To find the biaxial strain in the (010) plane for which the mean nearest-neighbour distance of LaCuTeS (P2_1/c) is 2.5234 Å (within 0.0010 Å), I ran a series of PBE+D3 calculations in CP2K. Only -1.5, -0.75, 0, +0.75 and +1.5 % can be used as settings.

A first run at 0 % results in 2.5314 Å. The value so far is too high. Since stretching a crystal usually moves its atoms apart, I moved to -1.5 %, which gave 2.5174 Å. A linear estimate from the last two points gives about -0.86 %, so I chose the nearest available setting, -0.75 %. This yields 2.5234 Å. This falls within the tolerance, which ends the search after three runs.